**Selecting a crystal with a target ionisation energy from films with (11-20) faces**

The aim is to identify, among 13 films with (11-20) faces, one with an ionisation energy of 6.382 eV within 0.090 eV, and to this end the candidates are calculated one at a time with LDA in Quantum ESPRESSO. The table below gives the band gap of the candidates, taken from earlier calculations.

```
candidate             crystal structure                    film  band gap (eV)
ScZnAlO4(11-20)                     R3m                   6.4 Å           3.22
MgZn2O3(11-20)                     P3m1                   9.6 Å           1.67
CdHgSeS(11-20)                     P3m1                   6.3 Å           1.42
Al2Ga2InAs5(11-20)                  R3m                   8.1 Å           0.97
Hg2TeSe(11-20)                     P3m1                   4.4 Å           1.44
La2AlGaO6(11-20)                    R-3                   5.4 Å           3.29
InBP2(11-20)                        R3m                   7.2 Å           0.51
Na2YScF8(11-20)                       –  8 Å, Sc at the surface           6.44
Zn5Se2S3(11-20)                     R3m                   7.6 Å           2.28
In2SbAs(11-20)                      R3m                   4.4 Å           1.22
Al2Ga2In2As5N(11-20)                  –   8 Å, N at the surface           0.85
RbLaF4(11-20)                      R-3m                   4.2 Å           6.06
GaAlP2(11-20)                      P3m1                  11.5 Å           1.42
```

Earlier results for films with (11-20) faces show that those with a larger band gap mostly have a higher ionisation energy, and this trend guides the choice of candidates. The first crystal calculated is InBP2(11-20), which gives 5.214 eV. With the value too low, the next choice is ScZnAlO4(11-20), which has a larger band gap of 3.22 eV and gives 6.381 eV. The target is met by ScZnAlO4(11-20), whose value of 6.381 eV was reached after two runs.